**On finding a specified volume per atom among crystals of space group Cmcm**

The question is which of 16 crystals of space group Cmcm has a volume per atom of 12.42 Å³, within 0.90 Å³. The volume per atom is calculated for one candidate at a time with PBE in VASP.

For all candidates the mean atomic mass is available in advance. It is listed below.

| candidate | mean atomic mass (u) |
|---|---|
| Dy2Ga9Co3 | 81 |
| AgBF4 | 32 |
| NaPdSi2 | 46 |
| SrIn2Pt | 128 |
| La5Al2Co2Sn | 99 |
| Mn2Tl5Ge5 | 125 |
| CsRbCoAs2 | 85 |
| PrFe4Co2P6 | 51 |
| Dy2TmMn2Si3 | 86 |
| LuTl4Ni | 175 |
| Ti2NiB2 | 35 |
| Lu3NbO7 | 66 |
| Nd2Co4Ge3Sn2 | 89 |
| HfNi | 119 |
| Cr3Co3IrC7 | 44 |
| RbK3Dy2Co | 84 |

In earlier results for crystals of space group Cmcm, the mean atomic mass and the volume per atom mostly rise together, a higher mean atomic mass corresponding to a larger volume per atom. This trend directs the search.

The first candidate is Ti2NiB2, whose volume per atom comes out as 10.55 Å³. The value lies below the target. Choosing a higher mean atomic mass, the next candidate is Cr3Co3IrC7 at 44 u, giving 9.63 Å³. The result for Cr3Co3IrC7 moved away from the target, contrary to the rule of thumb, so the mean atomic mass alone does not determine the outcome. The search continues. Since the value is too low, the search moves to a higher mean atomic mass and takes PrFe4Co2P6 (51 u), which yields 12.78 Å³. The crystal sought has thereby been found, after three runs in total.